We seek the biaxial strain in the (010) plane at which Ca3SbP (Pmm2) has a minimum optical phonon frequency of 57.22 cm⁻¹, to within 0.40 cm⁻¹. The answer comes from PBEsol calculations run in VASP. Calculations are available only at -2.25, -1.5, -0.75 and 0 %.

The first setting tried is 0 %. It gives 66.04 cm⁻¹. The first run used an extreme setting, and its value was too high. Only settings on one side therefore remain. The next run uses −0.75 %. It gives 64.14 cm⁻¹. The value moved toward the target but did not reach it. A run further along, at −1.5 %, gives 61.72 cm⁻¹. Fitting a straight line through the last two runs suggests about −2.89 %. At −2.25 %, the nearest available setting, the value is 57.07 cm⁻¹. The target of 57.22 cm⁻¹ is thus met within the tolerance. The search ends after four runs.

The table below lists all runs described above. They appear in the order in which they were made.

| strain (%) | min. optical phonon at Γ (cm⁻¹) |
|---|---|
| 0 | 66.04 |
| −0.75 | 64.14 |
| −1.5 | 61.72 |
| −2.25 | 57.07 |